# Picking one of the crystals that contain carbon by its formation energy

Here is the question. Which of these 16 crystals that contain carbon has a formation energy of 0.353 eV/atom, within 0.070 eV/atom? We calculate the formation energy one candidate at a time, with PET-MAD-S 1.6 in UPET.

From earlier calculations, we already know the mean nearest-neighbour distance of each candidate. Here they are.

| candidate | mean nearest-neighbour distance (Å) |
|---|---|
| WMoC2 (R-3m) | 2.177 |
| TiTa2CN2 (P-6m2) | 2.202 |
| TaNb2CN2 (P3m1) | 2.227 |
| Si5GePbC5 (Cm) | 1.959 |
| TaSiC2 (R-3m) | 2.099 |
| TaNbVCN2 (Amm2) | 2.072 |
| GeSiC2 (I-42d) | 1.914 |
| TiTaCN (Cm) | 2.148 |
| SiC3 (P3m1) | 1.649 |
| Ta4WC5 (R-3m) | 2.213 |
| TaWC (P3m1) | 2.144 |
| TiNbC (R3m) | 2.134 |
| ZrSi4C5 (I-4) | 1.913 |
| Nb4VC2N3 (P-6m2) | 2.199 |
| K4GeCS6 (P-62m) | 2.338 |
| Ti2NbCN2 (Immm) | 2.148 |

Earlier results give us a hint for crystals that contain carbon. Those with a larger mean nearest-neighbour distance mostly have a lower formation energy. We let this guide the choice. We start with GeSiC2. The result is -0.001 eV/atom. We fell short. So we pick ZrSi4C5, which has a smaller mean nearest-neighbour distance of 1.913 Å. The result is -0.200 eV/atom. The rule of thumb fails for ZrSi4C5. Its result is further from the target. The mean nearest-neighbour distance is only part of the picture. We fell short. So we pick SiC3, which has a smaller mean nearest-neighbour distance of 1.649 Å. The result is 0.400 eV/atom. That is close enough to the target. This crystal is the one, and it took three runs to find.